Which strain along [001] under uniaxial stress gives ReWMo2S8 (Pmm2) a volume per atom of 17.118 Å³, within 0.020 Å³? Runs with PBE+D3(BJ) in VASP 6.6.1 settle this. The runs are restricted to -1.5, -0.75, 0, +0.75 and +1.5 %, and no other settings are available.

Run 1 at 0 %: 17.215 Å³. So far the result is too high, and stretching a crystal usually gives it more volume. This points to -1.5 %, where we obtain 17.048 Å³. A straight line through the two latest results meets the target near -0.87 %, so the next run is at -0.75 %: 17.132 Å³. That lies within the tolerance, and the search is complete after three runs.